Among 8 crystals that contain strontium, the task is to find one with an elastic constant C33 of 53.89 GPa, within 7.00 GPa. Candidates were run with PBEsol in the unnamed plane-wave code, one by one. Below, each candidate is listed with its formation energy as found in earlier calculations.

```
candidate              formation energy (eV/atom)
SrSb2O6 (P-31m)                            -1.952
Sr3LiAsO6 (R-3c)                           -2.442
SrPbO2 (P-3m1)                             -1.823
BaSrHfPbO6 (P4_2/mmc)                      -2.557
SrGe4 (I4/mmm)                             -0.242
SrB2C2 (I4/mcm)                            -0.307
Sr2ZrTiO6 (P4/mmm)                         -3.273
Ba2SrRuO6 (R-3)                            -2.207
```

Within crystals that contain strontium, the formation energy and the elastic constant C33 have mostly moved in opposite directions in earlier results: a higher formation energy, a lower elastic constant C33. That helps decide where to look. Starting with BaSrHfPbO6, the calculated elastic constant C33 is 289.45 GPa. The result lies above the target. We therefore moved to a higher formation energy and tried SrGe4 (-0.242 eV/atom), which gives 56.83 GPa. That settles it. This crystal is the one looked for, after two runs in total.